Using PET-MAD-S 1.6 in UPET 0.3.1, candidates from 13 crystals that contain niobium are calculated one after another to find a maximum zone-centre phonon frequency without LO shift of 687.55 cm⁻¹, within 20.00 cm⁻¹.

Listed below is the volume per atom of every candidate, as obtained in earlier calculations.

| candidate | structure | volume per atom (Å³) |
|---|---|---|
| Hf2TaNbC4 | P4/mmm | 11.736 |
| Nb2MoCN2 | P3m1 | 10.817 |
| NbMo3 | Cmmm | 16.284 |
| Nb4AsP3 | C2 | 16.382 |
| TiNb2AlC2 | P6_3/mmc | 13.034 |
| Ti2TaNbRu4 | Pmmm | 15.302 |
| Nb2BP | P6_3/mmc | 14.169 |
| TiNbSi4 | Amm2 | 14.389 |
| NbP | WC type | 15.967 |
| NbWSi4 | P2_1/m | 13.889 |
| Sr3Nb2O8 | R-3m | 15.624 |
| TaNbN | P3m1 | 13.531 |
| ZrTa2NbSi2 | Fmm2 | 16.803 |

For crystals that contain niobium, earlier results point to a link: a larger volume per atom usually comes with a lower maximum zone-centre phonon frequency without LO shift. The search uses this as a guide.

The search opens with NbMo3, which gives 222.79 cm⁻¹. The value lies below the target, so the search turns to a smaller volume per atom and takes Hf2TaNbC4, at 11.736 Å³. This gives 646.48 cm⁻¹. A straight line through the last two results puts the target at a volume per atom of about 11.295 Å³. Of those left, Nb2MoCN2 comes nearest (10.817 Å³), and it gives 675.52 cm⁻¹. Its value matches the target of 687.55 cm⁻¹ within the tolerance, so the search ends here.